### Finding the share of Ga replaced by Al that gives Ga4BiSb3 (Pmm2) a chosen Debye temperature

At what share of Ga replaced by Al does the Debye temperature of Ga4BiSb3 (Pmm2) come to 257.8 K, within 2.0 K? I answered this with PBEsol calculations in VASP. Because the available runs cover just 0, 25, 50, 75 and 100 %, the question can only be answered to the resolution of these settings.

I started at 50 %, which gives 236.6 K.

The result is too low, and a second point is needed to know which way to go. At 100 % the value is 256.9 K. As this falls within the tolerance, no further runs were needed.